Target: a band gap of 3.5 eV, within 0.1 eV. Candidates: 8 crystals that contain bromine. Each is calculated in turn with vdW-DF2 in SIESTA 5.4.2. Earlier calculations give the volume per atom of each candidate:

| candidate | structure | volume per atom (Å³) |
|---|---|---|
| Ca6Bi3Br2Cl | P31m | 38.731 |
| Ca6Sb3Br2Cl | P31m | 37.413 |
| BiBr3 | P2_1/c | 36.776 |
| Ca6As3Br2Cl | P31m | 32.891 |
| Li4BrCl3 | Cmmm | 18.875 |
| KBrO3 | P2_1/m | 19.114 |
| Ca6P3Br2Cl | P31m | 31.151 |
| TiPbBr6 | R3 | 33.050 |

For crystals that contain bromine, earlier results indicate that the band gap is mostly smaller where the volume per atom is larger. The search uses this to decide which candidate to try. The search starts with Ca6Sb3Br2Cl. The result is 1.4 eV. Below the target. A smaller volume per atom is needed, so Ca6P3Br2Cl comes next, with 31.151 Å³. Its result is 2.1 eV. This is too low. The next candidate is KBrO3, whose volume per atom is smaller, at 19.114 Å³. It gives 3.5 eV. This is the one that was looked for, with the target of 3.5 eV met.